Finding among crystals of space group I-42d a crystal with a target band gap

The exercise asked which of 8 crystals of space group I-42d had a band gap of 1.93 eV, within 0.08 eV. The band gap was calculated with LDA (VWN) in FLEUR, one candidate at a time. All crystal structures had been relaxed beforehand with PBEsol. Before any runs were made, the mean atomic mass of every candidate was available, and the table listed it.

| candidate | mean atomic mass (u) |
|---|---|
| CdGeAs2 | 84 |
| InAlN2 | 42 |
| ScInN2 | 47 |
| MgSiN2 | 20 |
| BeSnAs2 | 69 |
| ZnGeP2 | 50 |
| Ge2SiN4 | 33 |
| InBN2 | 38 |

The choice was guided by earlier results for crystals of space group I-42d: among them, a higher mean atomic mass mostly came with a smaller band gap.

The search started with ZnGeP2. Its band gap was 1.05 eV.

The last value fell short of the target, so Ge2SiN4, with its lower mean atomic mass of 33 u, was calculated next, giving 2.61 eV.

Since the last result was too high, a candidate with a higher mean atomic mass was taken. For InAlN2 (42 u), 1.41 eV was obtained.

From the last two results, a linear estimate gave a mean atomic mass of about 38 u. Of those not yet calculated, InBN2 was nearest at 38 u. It gave 1.90 eV.

The value was close enough to 1.93 eV, and the search stopped with this crystal.